The mean nearest-neighbour distance of Sc3GaO6 (R3) was to be brought to 1.9905 Å, within 0.0020 Å, by choice of the pressure. The runs used LDA in Quantum ESPRESSO. Only the settings 0, 4, 8 and 12 GPa were available for the runs.

The search began at 8 GPa, which gave 1.9663 Å. The next setting, 4 GPa, was chosen on the side indicated by the fact that pressure usually brings the atoms closer together, as the value so far was too low. It gave 1.9774 Å. A straight line through the last two runs reached the target at about −0.7 GPa. The nearest setting available, 0 GPa, gave 1.9892 Å. The result fell within the tolerance, and no further runs were needed.

A record of all runs, in the order in which they were performed, is given below.

| pressure (GPa) | mean nearest-neighbour distance (Å) |
|---|---|
| 8 | 1.9663 |
| 4 | 1.9774 |
| 0 | 1.9892 |